This search covers 13 crystals that contain tantalum. It seeks a formation energy of -0.770 eV/atom (tolerance 0.030 eV/atom) and calculates it with PET-OMat-S in UPET for one candidate at a time. Candidates and their mean nearest-neighbour distance, known from earlier calculations:

| candidate | mean nearest-neighbour distance (Å) |
|---|---|
| Ta3CN2 (Ima2) | 2.1019 |
| TiTaNb2Co8 (R3m) | 2.4885 |
| TaNb5C6 (Amm2) | 2.2770 |
| Ti3TaC2 (P6_3/mmc) | 2.2604 |
| Ta2MnFe (P4/mmm) | 2.6488 |
| Ta3Nb2C5 (R-3m) | 2.2356 |
| Mg2TaBiN4 (I-4m2) | 2.2079 |
| TaMoN (P4/nmm) | 2.1994 |
| TaMoN2 (Imm2) | 2.2062 |
| Hf3TaSi8 (C222) | 2.6046 |
| Ta4Co2WMo (P4/mmm) | 2.7349 |
| TaNbV2Se8 (P-1) | 2.5231 |
| TaGaAs (C2) | 2.6408 |

Among crystals that contain tantalum, a larger mean nearest-neighbour distance has mostly gone with a higher formation energy in earlier results, and the choice follows this.

1. For TaNbV2Se8, the first candidate, the result is -0.614 eV/atom.
2. Too high, so next is TiTaNb2Co8, with its smaller mean nearest-neighbour distance (2.4885 Å). It comes out at -0.213 eV/atom.
3. TiTaNb2Co8 goes the wrong way despite its mean nearest-neighbour distance. Other factors count too, and the search continues. Since the last result was too high, a candidate with a smaller mean nearest-neighbour distance was taken. For TaMoN (2.1994 Å), -0.779 eV/atom was obtained.

This crystal is the one looked for, found after three runs.